**Screening crystals of three elements by formation energy**

Among 10 crystals of three elements, which one has a formation energy of -0.48 eV/atom (within 0.06 eV/atom)? We compute candidates singly with PBEsol in Quantum ESPRESSO. From earlier calculations we already know the mean nearest-neighbour distance of every candidate. The table collects these values.

| candidate | mean nearest-neighbour distance (Å) |
|---|---|
| NbSeF2 (P4/mmm) | 2.135 |
| VCuO3 (R-3) | 1.826 |
| GeSn2S3 (P-3m1) | 2.780 |
| Sc3MoN (Pm-3m) | 2.351 |
| HfTiC (R3m) | 2.157 |
| HfTi3Si4 (Pmmm) | 2.628 |
| NaMoO2 (R-3m) | 2.159 |
| Pt4SiGe (Pmn2_1) | 2.404 |
| AlBiO3 (Cm) | 1.922 |
| Ag2AuPd (Pmm2) | 2.802 |

Earlier results on crystals of three elements guide the search. In that group, crystals whose mean nearest-neighbour distance is larger mostly have a higher formation energy.

A first calculation for VCuO3 yields -1.79 eV/atom. That is too low, so we take a crystal with a larger mean nearest-neighbour distance: Pt4SiGe, with 2.404 Å. It gives -0.51 eV/atom. With this the target -0.48 eV/atom is reached, and this crystal is our answer. The search uses two runs.